We are looking among 10 crystals of space group Cmcm for one with a formation energy of −2.40 eV/atom, give or take 0.10 eV/atom. Candidates are calculated one by one with PBEsol in VASP. For each candidate, the mean nearest-neighbour distance from earlier calculations is listed below.

<table>
<tr><th>candidate</th><th>mean nearest-neighbour distance (Å)</th></tr>
<tr><td>Sn2PbSeS2</td><td>2.8755</td></tr>
<tr><td>Y3NbO7</td><td>2.0770</td></tr>
<tr><td>K2CuP</td><td>2.7624</td></tr>
<tr><td>Sr2AuC</td><td>2.6797</td></tr>
<tr><td>CaSO4</td><td>1.6270</td></tr>
<tr><td>TaCuO3</td><td>1.8982</td></tr>
<tr><td>MgSiO3</td><td>1.8493</td></tr>
<tr><td>NaBCl4</td><td>2.0238</td></tr>
<tr><td>Pt3Ge2</td><td>2.5570</td></tr>
<tr><td>Nb2O5</td><td>1.8717</td></tr>
</table>

Earlier results for crystals of space group Cmcm show that a larger mean nearest-neighbour distance mostly goes with a higher formation energy. We use that to guide the choice. Starting with NaBCl4, we get a formation energy of −1.28 eV/atom. That is too high, so we move to a crystal with a smaller mean nearest-neighbour distance: CaSO4, at 1.6270 Å. It gives −2.34 eV/atom. This crystal fits the requirement, which wraps up the search after two runs.